At which pressure does the mean nearest-neighbour distance of Zr3GaMo3Sn (R3) reach 2.6852 Å, within 0.0030 Å? Calculations with SevenNet-l3i5 in SevenNet 0.13.0 answer this. Settings other than 0, 3, 6, 9 and 12 GPa are not available.

At 3 GPa, the first result is 2.6685 Å. Because pressure usually brings the atoms closer together, a value that is too low calls for a move to 0 GPa. That setting gives 2.6870 Å. The target 2.6852 Å is met within the tolerance, which ends the search after two runs. Exactly 2.6852 Å lies at about 0.29 GPa, by interpolation between runs.